Which of the crystals that contain oxygen comes closest to a target band gap

Which of these 8 crystals that contain oxygen has a band gap of 0.81 eV, give or take 0.08 eV? One candidate at a time, PBE calculations in VASP answer that. For each candidate, the formation energy is available from earlier calculations:

```
candidate,structure,formation energy (eV/atom)
RbAlSiO4,P6_3,-2.793
LuYTi2O6,P4/mmm,-2.917
BaCaTi2O6,I4mm,-3.095
CaZrNbPbO6,F-43m,-2.580
Zn3TeO2,Imm2,-0.917
AlFeAs2O6,R3m,-1.573
LiHf2FeO6,R3,-2.665
Fe2SO,R-3m,-0.467
```

Earlier results for crystals that contain oxygen show that those with a higher formation energy mostly have a smaller band gap, which helps guide the choice.

First up is RbAlSiO4, which gives 4.53 eV.

To bring the value down, Fe2SO is next, as its formation energy is higher (-0.467 eV/atom). The result is 0.00 eV.

Drawing a straight line through the last two points, the target sits near a formation energy of -0.883 eV/atom. The closest remaining candidate is Zn3TeO2 at -0.917 eV/atom, which gives 0.00 eV.

Since the result is below the target, I picked AlFeAs2O6, with a lower formation energy of -1.573 eV/atom, and got 0.80 eV.

Close enough: this is the crystal that was wanted.